## A crystal with the target transverse speed of sound among crystals of space group P2/m

The aim of this search is a transverse speed of sound of 1.801 km/s within 0.100 km/s among 12 crystals of space group P2/m. The transverse speed of sound of each candidate was calculated individually with PET-MAD-S 1.6 in UPET 0.3.1. The mean nearest-neighbour distance of each candidate is known from earlier calculations and is listed below.

```
candidate,mean nearest-neighbour distance (Å)
Zr3Hf3CN5,2.265
Ru3WO8,1.931
W3Mo5,2.736
V6CN5,2.021
Ta6CN5,2.160
CuAu3Si4,2.480
HfNbMo2N4,2.207
HfTiNb2N4,2.173
YSc4InN6,2.267
Pb2SeS,3.021
AgAuPt2,2.790
ZrNbMo2,2.816
```

I picked the next candidate using a trend seen in earlier results for crystals of space group P2/m, where those with a larger mean nearest-neighbour distance mostly have a lower transverse speed of sound.

1. The transverse speed of sound of Zr3Hf3CN5, the first candidate, is 3.714 km/s.
2. To bring the result down, I turned to ZrNbMo2, which has a larger mean nearest-neighbour distance of 2.816 Å. Its result is 2.437 km/s.
3. Since the result exceeds the target, the next candidate has a larger mean nearest-neighbour distance. I took Pb2SeS (3.021 Å) and obtained 1.792 km/s.

Pb2SeS meets the target with 1.792 km/s, after three runs.